The question is at which biaxial strain in the (001) plane the minimum direct gap of FeSbO2F2 (C2/c) reaches 2.38 eV, within 0.01 eV. Calculations with HSE06 in VASP answer it. Structures were not relaxed in this step. They had been relaxed beforehand with r2SCAN. No runs can be made at settings other than -1.6, -0.8, 0, +0.8 and +1.6 %.

The first setting is 0 %. It yields 2.32 eV. The value falls short of the target. One result does not fix the direction. A second run at +1.6 % yields 2.20 eV. A straight line through the last two runs reaches the target at about -0.80 %. The nearest available setting is -0.8 %. It gives 2.38 eV. The target of 2.38 eV is met within the tolerance. The search stops here.